### Searching films that contain arsenic for a crystal with a chosen electron affinity

The task is to pick out, among 9 films that contain arsenic, one with an electron affinity of 3.84 eV, within 0.05 eV. Each candidate is calculated in turn with PBE in GPAW 26.7.0. The structures themselves were not optimized in this step but had already been relaxed with r2SCAN. For every candidate, the band gap is known from previous calculations, as the following table shows.

| candidate | crystal structure | film | band gap (eV) |
|---|---|---|---|
| Al2GaAs3(11-20) | P3m1 | 4.0 Å | 1.9 |
| InAs(110) | zinc blende | 8.6 Å | 0.9 |
| KSn2AsBr2(11-20) | P-6m2 | 6.3 Å | 0.2 |
| AlGaInAs3(11-20) | P3m1 | 4.1 Å | 1.8 |
| In3As2N(100) | I-4m2 | 4.1 Å | 0.3 |
| BaAgAs(11-20) | P6_3/mmc | 9.0 Å | 0.4 |
| Al3AsPN(11-20) | P3m1 | 7.3 Å | 1.3 |
| Al2InAs3(11-20) | P3m1 | 6.2 Å | 0.5 |
| Al2GaSb2As(010) | Imm2 | 6.4 Å | 0.2 |

In earlier calculations on films that contain arsenic, a larger band gap has mostly been accompanied by a smaller electron affinity, which gives the search a sensible direction. First in line is Al2InAs3(11-20), with a calculated electron affinity of 4.75 eV. Being too high, the result points towards a larger band gap, so Al3AsPN(11-20) is tried next. Its band gap is 1.3 eV, and it yields 3.84 eV. That falls inside the tolerance, so this is the crystal the search set out to find.